Here the search runs over crystals, not settings: 12 crystals that contain lead, each calculated in turn with PBEsol in the unnamed code, until one has a minimum direct gap of 1.678 eV within 0.070 eV. We start from the formation energy values of the candidates, which come from earlier calculations:

\begin{tabular}{lrr}
\hline
candidate & structure & formation energy (eV/atom) \\
\hline
Zn2Hg3Pb3Se8 & Cmm2 & -0.301 \\
TiSnPb2O6 & P2\_1/c & -1.909 \\
Pb6SeS5 & P-6m2 & -0.456 \\
HfPbBi2O6 & Pmm2 & -1.688 \\
Cs2PbS3 & Cmcm & -0.752 \\
BaTa2Al2Pb3O12 & I4mm & -2.476 \\
Cd4Pb2SeS5 & P3m1 & -0.505 \\
Ti2SnPbO6 & P4/mmm & -2.324 \\
SrCaTiPbO6 & I-4 & -2.465 \\
ZrTiPb2O6 & I4mm & -2.448 \\
ScTaPb2O6 & I4/m & -2.425 \\
CdPb3Te2Se2 & R3m & -0.421 \\
\hline
\end{tabular}

We can use a trend from earlier results: in crystals that contain lead, a higher formation energy usually comes with a smaller minimum direct gap. Starting with HfPbBi2O6, we get a minimum direct gap of 1.026 eV. That is too low, so the next crystal should have a lower formation energy: BaTa2Al2Pb3O12, with -2.476 eV/atom. It gives 1.679 eV. This crystal meets the target within the tolerance, and the search ends after two runs.